Which of 12 films that contain aluminium has an electron affinity of 4.107 eV, within a tolerance of 0.050 eV? To answer this, the electron affinity is computed for each candidate in turn with PBE+D3 in SIESTA. The atomic positions and cell shapes were taken from earlier relaxations carried out with PBE. Earlier calculations provide the band gap of each candidate, as listed in the following table.

```
candidate	crystal structure	film	band gap (eV)
AlCuNCl(11-20)	P3m1	8.1 Å	1.306
AlIn4P5(100)	Imm2	8.3 Å	1.470
Al2AsP(11-20)	R3m	7.9 Å	1.288
AlGaO3(11-20)	R3c	4.9 Å	1.890
Al4BiSbAs2(11-20)	R3m	10.7 Å	0.377
AlIn4As4P(11-20)	R3m	8.6 Å	1.154
Al2GaP3(100)	I-4m2	3.9 Å	2.246
Al2Ga2InSb5(11-20)	R3m	6.7 Å	0.174
AlInCdO4(11-20)	R3m	6.7 Å	1.216
AlN(11-20)	wurtzite	6.3 Å	2.840
AlInAs2(11-20)	R3m	8.4 Å	1.317
Al2O3(10-11)	R-3c	7.9 Å	3.556
```

Prior results for films that contain aluminium suggest that the electron affinity is mostly smaller where the band gap is larger, and the search makes use of this relation.

1. The first candidate is AlCuNCl(11-20), and its electron affinity comes out at 3.756 eV.
2. As the result is too low, AlIn4As4P(11-20) is chosen next, its band gap of 1.154 eV being smaller. It produces 3.866 eV.
3. Because this value is below the target, the next calculation concerns Al4BiSbAs2(11-20), whose band gap is smaller, at 0.377 eV. It returns 4.141 eV.

Accordingly, this is the crystal sought, and no further candidates need to be examined.